This search goes through 10 films that contain germanium to find one with a maximum atomic spin moment of 0.783 μB, within 0.100 μB. The maximum atomic spin moment is calculated for one candidate at a time, using LDA in CP2K. The structures used here come from an earlier relaxation with PBE. Here is the density of states near the Fermi level of each candidate, taken from earlier calculations.

```
candidate        crystal structure                     film  DOS within 0.2 eV of the Fermi level (states/eV per atom)
TiVGe4(110)                   F222                    8.6 Å                                                      0.660
Mn2FeGe(100)                  Ama2                    4.2 Å                                                      0.974
Ti4GaSi2Ge(010)                  –  10 Å, Ge at the surface                                                      0.895
MnNiGe(11-20)             P6_3/mmc                    6.1 Å                                                      0.881
CrGeTe2(10-10)               P-3m1                    3.6 Å                                                      0.575
Fe2SiGe(100)                  P2_1                    4.6 Å                                                      0.709
MnNi2Ge(110)               Heusler                    6.2 Å                                                      0.591
Co3Ge2(11-20)                P-6m2                    3.9 Å                                                      1.322
Fe3Ge(111)              Cu3Au type                    8.4 Å                                                      0.783
FeGe(10-10)                 P6/mmm                    5.7 Å                                                      0.698
```

For films that contain germanium, earlier results suggest that the density of states near the Fermi level and the maximum atomic spin moment tend to move in opposite directions: a higher density of states near the Fermi level mostly means a smaller maximum atomic spin moment. That guides which candidate to try.

Our first calculation is for Fe3Ge(111). The result is 2.504 μB. The result is above the target, so we move to a higher density of states near the Fermi level and try Ti4GaSi2Ge(010), at 0.895 states/eV per atom. It gives 0.755 μB. This is close enough to the target of 0.783 μB, so the search ends with this crystal after two runs.